Goal: the biaxial strain in its plane at which the band gap of GaIn3Se4 (single layer) reaches 2.07 eV, within 0.04 eV. Calculations use HSE06@PBE in GPAW. Before these calculations, the geometries were relaxed with PBEsol. The choice is limited to 0, +1, +2 and +4 %. Runs at other settings are not possible.

The first run is at 0 %. It gives 2.44 eV. An extreme setting was used for the first run. The value it gave was too high. The search can only move one way from there. +2 % came next. It gave 2.06 eV.

This is close enough. The search is complete after two runs. By interpolation, the setting for exactly 2.07 eV is about +1.95 %.